# Search among crystals of space group Pbcn for a target minimum direct gap

To find which of 8 crystals of space group Pbcn reaches a minimum direct gap of 0.6 eV within 0.1 eV, we ran LAK calculations in VASP 6.6.1, one candidate at a time. Structure relaxation had been done in advance, with PBEsol. The candidates and their already known mean atomic masses were as follows.

| candidate | mean atomic mass (u) |
|---|---|
| Ir2Se3 | 124.3 |
| TiO2 | 26.6 |
| Al2O3 | 20.4 |
| Y2O3 | 45.2 |
| Ga2O3 | 37.5 |
| La2O3 | 65.2 |
| In2O3 | 55.5 |
| TaAlO4 | 45.3 |

Earlier results for crystals of space group Pbcn showed that those with a higher mean atomic mass mostly have a smaller minimum direct gap. This guided the choice of candidates.

For TaAlO4, the first candidate, the result was 4.1 eV. This was too high, so a crystal with a higher mean atomic mass came next: Ir2Se3, whose mean atomic mass is 124.3 u. It gave 0.6 eV. This was the crystal we were looking for, so the search ended after two runs.